For WMoSe2S2 (P-6m2), the biaxial strain in the (0001) plane giving a volume per atom of 19.3 Å³, with a tolerance of 0.1 Å³, was searched for. The calculations were carried out at the PBE+D3(BJ) level using GPAW 26.7.0. Runs are available at -3, -1.5, 0, +1.5 and +3 % only.

The search was started at 0 %. The result was 18.5 Å³.

A value that is too low has been obtained up to this point. Since stretching a crystal usually gives it more volume, the setting +1.5 % is selected next, and the result is 18.9 Å³.

A linear estimate from the two most recent runs gives about +3.0 %. Since +3 % is the nearest available setting, it was used. The result was 19.4 Å³.

The target is reached at +3 %, with 19.4 Å³. The search was thus completed after three runs.